## Screening crystals of space group Cm for a given minimum direct gap

Question: which of 10 crystals of space group Cm has a minimum direct gap of 1.82 eV, within 0.06 eV? The minimum direct gap is calculated with PBEsol in VASP 6.6.1, one candidate at a time.

The table below gives the mean nearest-neighbour distance of every candidate. These values come from earlier calculations.

```json
[
  {"candidate": "Y3Al5N8", "mean nearest-neighbour distance (Å)": 1.9551},
  {"candidate": "PbH2O2", "mean nearest-neighbour distance (Å)": 1.2917},
  {"candidate": "ZrHfW2N4O4", "mean nearest-neighbour distance (Å)": 1.9359},
  {"candidate": "Cd5HgS6", "mean nearest-neighbour distance (Å)": 2.5272},
  {"candidate": "Na2CdSnSe3S", "mean nearest-neighbour distance (Å)": 2.5557},
  {"candidate": "Zn2MoSiO7", "mean nearest-neighbour distance (Å)": 1.7542},
  {"candidate": "Ta2NbAsO10", "mean nearest-neighbour distance (Å)": 1.8617},
  {"candidate": "Sc2Al3InN6", "mean nearest-neighbour distance (Å)": 2.0801},
  {"candidate": "YAl2Ga2InP6", "mean nearest-neighbour distance (Å)": 2.3958},
  {"candidate": "K2BrClO6", "mean nearest-neighbour distance (Å)": 1.8369}
]
```

For crystals of space group Cm, earlier results indicate that the minimum direct gap is mostly smaller where the mean nearest-neighbour distance is larger. The search uses this to decide which candidate to try.

1. Ta2NbAsO10 is calculated first. It gives 2.37 eV.
2. Too high. Next is a crystal with a larger mean nearest-neighbour distance, Sc2Al3InN6 at 2.0801 Å. Result: 1.95 eV.
3. That is too high. So the next candidate has a larger mean nearest-neighbour distance: YAl2Ga2InP6, with 2.3958 Å. It gives 1.21 eV.

No match found. Going by the results so far and the search rule, the wanted crystal should have a mean nearest-neighbour distance from 2.0801 Å to 2.3958 Å. No untried candidate has a mean nearest-neighbour distance in this range. The closest result was 1.95 eV, for Sc2Al3InN6.